# Which pressure gives Ni3Sn2S2 (R-3m) the lattice parameter a we want?

Calculations with r2SCAN, run in the unnamed plane-wave code, are used here to find the pressure that brings the lattice parameter a of Ni3Sn2S2 (R-3m) to 5.439 Å within 0.008 Å. Runs are possible at 0, 2.5, 5 and 7.5 GPa, and at no other settings.

A first calculation is made at 7.5 GPa. It returns 5.334 Å. It is well established that pressure usually shortens the lattice parameters. Given that the current value is too low, 5 GPa is the natural next choice, and it yields 5.383 Å. The last two points, joined by a straight line, suggest about 2.1 GPa. Taking the nearest setting, 2.5 GPa, the result is 5.438 Å. This run at 2.5 GPa gives 5.438 Å, close enough to 5.439 Å. The search took three runs.

For reference, the following table collects each run from the account above, in the order it was done.

| pressure (GPa) | a (Å) |
|---|---|
| 7.5 | 5.334 |
| 5 | 5.383 |
| 2.5 | 5.438 |